Which of these 10 crystals that contain gallium has an effective electron mass of 0.307 mₑ, within 0.010 mₑ? We calculate the effective electron mass with optB88-vdW in SIESTA 5.4.2, one candidate at a time. The table below lists the band gap of each candidate, taken from earlier calculations.

<table>
<tr><th>candidate</th><th>band gap (eV)</th></tr>
<tr><td>LuAlGa2O6 (R3)</td><td>2.76</td></tr>
<tr><td>GaF3 (R-3c)</td><td>4.64</td></tr>
<tr><td>Ga3AlN4 (Cm)</td><td>2.23</td></tr>
<tr><td>Al2GaInN4 (Pm)</td><td>1.66</td></tr>
<tr><td>ScGaIn2O6 (R3)</td><td>2.13</td></tr>
<tr><td>GaAlP2 (P-4m2)</td><td>1.58</td></tr>
<tr><td>Zn2GaPN4 (I-4)</td><td>2.48</td></tr>
<tr><td>ZnGa4CdO8 (F-43m)</td><td>1.82</td></tr>
<tr><td>Ga2In2Se3S (P3m1)</td><td>0.31</td></tr>
<tr><td>GaBN2 (R3m)</td><td>3.01</td></tr>
</table>

For crystals that contain gallium, earlier results give a useful rule: the band gap and the effective electron mass mostly rise together, so a larger band gap points to a larger effective electron mass. We let this guide the search.

We start with GaF3. Its effective electron mass is 0.573 mₑ. Since we are above the target, we move to a smaller band gap. The candidate is Zn2GaPN4 (2.48 eV), and it gives 0.281 mₑ. Drawing a straight line through the two latest results, we expect the target at a band gap of about 2.67 eV. We take LuAlGa2O6, at 2.76 eV, and obtain 0.306 mₑ. LuAlGa2O6 meets the target with 0.306 mₑ, after three runs.